Dependence of the volume per atom of TiPdSi2 (P2_1/m) on biaxial strain in the (100) plane

The biaxial strain in the (100) plane required for the volume per atom of TiPdSi2 (P2_1/m) to reach 14.99 Å³, within a tolerance of 0.02 Å³, is located by a series of PBEsol runs in VASP. The accessible settings were limited to -1.2, 0, +1.2 and +2.4 %, and no intermediate values were considered.

A value of 14.54 Å³ results from the initial calculation at -1.2 %. The current value was too low. Given that stretching a crystal usually gives it more volume, a run at +1.2 % was carried out, and 14.83 Å³ was found.

A linear estimate from the last two runs places the target near +2.5 %, so the closest available setting, +2.4 %, is used next and yields 14.99 Å³. The search is concluded at +2.4 %, where 14.99 Å³ meets the target. Three runs were performed in total.